The aim is to find the pressure at which the volume per atom of NiPtSiGe (Pm) reaches 13.60 Å³, within 0.03 Å³. This is determined by calculations with LDA in VASP. Runs can be performed at 0, 2.5, 5 and 7.5 GPa, and at no other setting.

Run 1 is made at 0 GPa and gives 13.79 Å³.

It is known that pressure lowers the volume per atom. As the value was too high, the search moved to 2.5 GPa, and the result was 13.61 Å³.

This is within the tolerance, and the search was stopped after two runs.